Finding a crystal with the wanted Fermi velocity among crystals of the NiAs type

This page follows a search among 8 crystals of the NiAs type for a Fermi velocity of 3.16 ×10⁵ m/s, within 0.10 ×10⁵ m/s. Each candidate gets its own PBE calculation in SIESTA 5.4.2. The crystal structures used here are relaxed beforehand with PBEsol.

The table lists the mean atomic mass of each candidate, which is already known.

| candidate | mean atomic mass (u) |
|---|---|
| MnP | 43 |
| FeSb | 89 |
| NiS | 45 |
| NiSb | 90 |
| NiTe | 93 |
| GeSn | 96 |
| TiO | 32 |
| NiSe | 69 |

Earlier results for crystals of the NiAs type show that those with a higher mean atomic mass mostly have a higher Fermi velocity. We use this to guide the choice. First comes NiS, with a result of 3.61 ×10⁵ m/s. Since the value is too high, we try MnP, which has a lower mean atomic mass (43 u). It gives 3.18 ×10⁵ m/s. The search therefore ends with this crystal as the one we are looking for.